Biaxial strain in the (0001) plane required for a specified mean nearest-neighbour distance in Al2GaAs2P (P3m1)

For Al2GaAs2P (P3m1), the biaxial strain in the (0001) plane is varied until the mean nearest-neighbour distance equals 2.370 Å within 0.002 Å. Each run is a PBEsol calculation in ABINIT 10.8.3. The accessible settings are limited to -3.6, -2.4, -1.2 and 0 %.

Starting at 0 %, the calculation gives 2.408 Å. The current value is too high. Since stretching a crystal usually moves its atoms apart, the next run uses -2.4 %. It gives 2.382 Å. A straight line through the last two runs reaches the target at about -3.5 %. The nearest available setting is -3.6 %, which gives 2.370 Å. The result meets the target of 2.370 Å within tolerance. The search ends after three runs.